# Mg2GaAgS4 (Pmn2_1): adjusting share of S replaced by Se to reach a given Debye temperature

At what share of S replaced by Se does Mg2GaAgS4 (Pmn2_1) have a Debye temperature of 260.0 K, to within 2.0 K? I find out with calculations in UPET, using PET-MAD-S 1.6. For this question I am restricted to runs at 37.5, 50, 87.5 and 100 %.

Beginning with 50 %, I get 252.9 K.

Too low. To find the direction I need a second point, and at 100 % I obtain 226.6 K.

From the last two runs, a straight line points to about 37 %. At 37.5 %, the nearest available setting, the result is 259.1 K.

This result lies close enough to 260.0 K, and the search ends after three runs.